Sought: the biaxial strain in its plane at which WTe2 (single layer) has an ionisation energy of 4.83 eV, within 0.01 eV. Calculated with PBEsol in GPAW. No settings other than -0.8, 0, +0.8 and +1.6 % are available for runs.

Starting at 0 % gives 4.76 eV. Too low. With one run the direction is unknown, so a second run is made at +1.6 %: 4.83 eV. This meets the target within the tolerance. The search ends after two runs.